The aim is to find which of 11 crystals of space group P-6m2 has a minimum direct gap of 3.279 eV, within 0.100 eV. The minimum direct gap is calculated for one candidate at a time with SCAN in VASP 6.6.1.

Values of the formation energy from earlier calculations are available for the candidates and are summarised below.

```
candidate   formation energy (eV/atom)
YSc2AlO6                         -3.58
Li2Be2SbAs                       -0.35
KCdCClO3                         -1.67
Na2Be2SbAs                       -0.34
LuSc2AlO6                        -3.62
Sc2AlBiO6                        -2.80
Pb4Se3S                          -0.45
K2Be2SbAs                        -0.38
Sc2AlInO6                        -3.16
Mg3SeS2                          -1.50
KCdCO3F                          -1.94
```

Earlier results for crystals of space group P-6m2 show that those with a higher formation energy mostly have a smaller minimum direct gap. This was used to guide the choice.

The first calculation is for Pb4Se3S and gives 1.328 eV.

The result is too low, so a crystal with a lower formation energy is chosen next: Sc2AlBiO6, with -2.80 eV/atom. It gives 2.437 eV.

The value is under the target. Next is LuSc2AlO6, whose formation energy is lower, at -3.62 eV/atom. The result is 4.047 eV.

A straight line through the last two results puts the target at a formation energy of about -3.23 eV/atom. Of the crystals left, Sc2AlInO6 comes nearest, at -3.16 eV/atom, and gives 3.245 eV.

This crystal is therefore the one that was looked for.